**The mean nearest-neighbour distance of Ga2AsN (P-4m2) as a function of share of Ga replaced by Al**

For Ga2AsN (P-4m2), we need the share of Ga replaced by Al at which its mean nearest-neighbour distance comes to 2.1031 Å within 0.0010 Å. We find it with PET-OMat-S runs in UPET. Runs can only be done at 0, 25, 50, 75 and 100 %.

First, at 50 %: 2.1179 Å. This lies above the target. A second run at 100 % sets the direction and gives 2.1025 Å. That is close enough to the target of 2.1031 Å, and the search stops here. Exactly 2.1031 Å should lie near 98.1 %, by interpolation between the runs.